Among 10 crystals of space group Pmn2_1 that contain nitrogen, we seek a lattice parameter c of 5.2295 Å, within 0.0400 Å. Each trial is one SevenNet-l3i5 calculation in SevenNet 0.13.0.

For each candidate, the mean atomic mass is given:

| candidate | mean atomic mass (u) |
|---|---|
| Al3InN4 | 31.47 |
| InAlN2 | 42.45 |
| AlBN2 | 16.45 |
| In2AsN | 79.64 |
| Zn3WN4 | 54.50 |
| Zn3MoN4 | 43.51 |
| Ga3InN4 | 47.50 |
| ZrHfN | 94.57 |
| Ga2AsN | 57.09 |
| HfTiN | 80.12 |

Use the trend found earlier for crystals of space group Pmn2_1 that contain nitrogen: a higher mean atomic mass mostly means a larger lattice parameter c.

The first candidate is Ga2AsN, with a lattice parameter c of 5.9485 Å. The result is above the target, so we move to a lower mean atomic mass and take AlBN2, at 16.45 u. Result: 4.5362 Å. Linear estimate from the last two results: a mean atomic mass of about 36.40 u. The closest remaining candidate is Al3InN4, at 31.47 u. It gives 5.2218 Å. This is the one looked for. It agrees with 5.2295 Å within the tolerance.